### How to set the biaxial strain in the (001) plane so that TiH2 (I4/mmm) reaches a chosen Fermi velocity

At what biaxial strain in the (001) plane does TiH2 (I4/mmm) reach a Fermi velocity of 2.4 ×10⁵ m/s, to within 0.1 ×10⁵ m/s? Calculations with rSCAN in Quantum ESPRESSO 7.5 can settle this. The crystal structures were relaxed beforehand with r2SCAN, not with the method used for these values. You can't pick an arbitrary value here. Runs are possible only at -1.6, -0.8, 0, +0.8 and +1.6 %.

A first calculation at 0 % comes out at 2.8 ×10⁵ m/s. Too high, but a single run doesn't show the trend. A second run at +0.8 % gives 3.1 ×10⁵ m/s. From the last two results, a straight line hits the target at roughly −1.07 %. The nearest setting, −0.8 %, gives 2.4 ×10⁵ m/s. The result is within the tolerance around the target, which ends the search after three runs.